We require the share of Si replaced by Ge that brings the lattice parameter b of Ni2PdPtSi4 (Pm) to 3.43 Å (tolerance 0.01 Å). Runs were made with UPET at the PET-OMat-S level. Runs are limited to 0, 25, 50, 75 and 100 %, and no intermediate settings are available.

The initial run was made at 0 % and gave 3.40 Å. The initial run was made at a limit of the range, and its value is below the target. With only one side left to explore, the next run is 25 %. The result is 3.43 Å. This meets the target of 3.43 Å within tolerance. The search is complete after two runs.